**In search of the right biaxial strain in the (0001) plane: the band gap of Sc2Te2Se (R-3m)**

My question here is simple: what biaxial strain in the (0001) plane brings the band gap of Sc2Te2Se (R-3m) to 0.490 eV, give or take 0.005 eV? To find out, I ran v2-sregTM calculations in VASP. The geometries were relaxed beforehand, using r2SCAN+rVV10. Only the following settings could be computed: 0, +0.8, +1.6 and +2.4 %.

I started at 0 % and got 0.333 eV. Because I had started at an extreme setting and fallen short, there was only one direction left to go. I moved to +1.6 % and obtained 0.491 eV. This falls within the tolerance, and I stopped there. By interpolation between the runs, 0.490 eV itself lies at about +1.590 %.